Calculations with PET-OMat-S, performed in UPET, were used to establish at which share of Tl replaced by In the density of TlS (I4/mcm) came to 5.31 g/cm³ within a tolerance of 0.10 g/cm³. No settings other than 0, 25, 50, 75 and 100 % could be used for the runs.

The first run, at 100 %, gave 4.63 g/cm³. Since the first run already lay at an end of the range and fell below the target, the remaining choices lay on a single side. The search moved to 75 %, where the result was 5.29 g/cm³. The value was within the tolerance, so the search concluded after two runs.